# Screening crystals of space group P3m1 that contain chlorine for a given formation energy

Which of 12 crystals of space group P3m1 that contain chlorine has a formation energy of −0.229 eV/atom, within 0.040 eV/atom? I calculate the formation energy one candidate at a time with PET-MAD-S 1.6+D3(BJ) in UPET.

The mean atomic mass is already known for each candidate, as listed below.

| candidate | mean atomic mass (u) |
|---|---|
| CuAgBrCl | 72 |
| Zn2BrCl3 | 53 |
| CuBiAsCl | 96 |
| CuBiSbCl | 107 |
| Cd2PCl | 73 |
| Cd2BrCl3 | 69 |
| CuBiPCl | 85 |
| ZnCd3Br2Cl6 | 65 |
| Mg2BrCl3 | 39 |
| Zn2NCl | 45 |
| TiAsCl | 53 |
| Ag4I3Cl | 106 |

Guide for the choice: in earlier results for crystals of space group P3m1 that contain chlorine, crystals with a higher mean atomic mass have mostly had a higher formation energy. The first candidate is CuAgBrCl, and its formation energy comes out as −0.510 eV/atom. Since the value falls short, I move to a higher mean atomic mass and choose CuBiPCl (85 u). The result is −0.298 eV/atom. A linear estimate places the target at about 89 u in mean atomic mass. Among the remaining crystals, CuBiAsCl (96 u) is nearest. Its result is −0.288 eV/atom. The result is below the target. Next is Ag4I3Cl, whose mean atomic mass is higher at 106 u. It gives −0.465 eV/atom. Against the rule of thumb, Ag4I3Cl moved the value away from the target. The mean atomic mass does not decide everything. Since the value falls short, I move to a higher mean atomic mass and choose CuBiSbCl (107 u). The result is −0.218 eV/atom. This is the crystal I was looking for, so the search ends here.